The strain along [010] under uniaxial stress at which BC2N (Pmm2) reaches a given static permittivity

For BC2N (Pmm2), the static permittivity should be 8.00, within 0.10. Which strain along [010] under uniaxial stress gives this? PBE calculations in VASP 6.6.1 are used to find out. The choice of setting is limited to 0, +1.5, +3 and +4.5 %.

We begin at 0 % and get 7.00.
The first value was too low, and it came from an end setting. Only one direction is open. The next run uses +1.5 % and gives 7.25.
Right direction, not far enough. We continue to +3 % and get 7.63.
From the last two runs, a straight line puts the target at about +4.5 %. The nearest setting is +4.5 %. There we get 8.22.
No available setting hits 8.00. It lies between the results for +3 % and +4.5 %, and both are outside the tolerance. The best is +4.5 %, with 8.22. A straight line between the two results gives about +3.9 %.